At which pressure does BaZr2PbO6 (P4/mmm) have a minimum direct gap of 3.554 eV? A deviation of up to 0.010 eV is accepted. The search uses PBEsol calculations run in VASP 6.6.1. The set of accessible settings is limited to 0, 3, 6 and 9 GPa.

A first run at 3 GPa gives 3.513 eV. The value falls short of the target. One result does not fix the direction. A second run at 6 GPa yields 3.586 eV. The search ends without a match. The target, 3.554 eV, falls between the results for 3 GPa and 6 GPa. These two settings are adjacent. Neither lies within the tolerance. The best result is 3.586 eV, obtained with 6 GPa. Interpolating linearly gives about 4.7 GPa.